We look for a minimum direct gap of 3.0 eV, within 0.1 eV, among 10 crystals of space group P3m1. One crystal is calculated at a time. The method is PBE, and the program is SIESTA. Geometries were taken from a PBEsol relaxation done beforehand. Below is the mean atomic mass of each candidate, known before the search.

| candidate | mean atomic mass (u) |
|---|---|
| ScBiO3 | 60.39 |
| AlB2N3 | 15.10 |
| Ga3AlN4 | 36.52 |
| Ga2BP3 | 40.53 |
| Al2GaAsP2 | 43.43 |
| Cd6SeS5 | 76.14 |
| YAl4BN6 | 24.31 |
| Cd8Te3Se5 | 104.81 |
| Al2GaInN4 | 36.82 |
| Si2GeSnO8 | 31.29 |

Earlier results for crystals of space group P3m1 show a trend. Those with a higher mean atomic mass mostly have a smaller minimum direct gap. This trend guides the choice of candidates. The first crystal tried is Cd6SeS5, with a minimum direct gap of 1.0 eV. The value is too low. The next crystal, Si2GeSnO8, has a lower mean atomic mass of 31.29 u. The result is 3.1 eV. This crystal is the one that was searched for.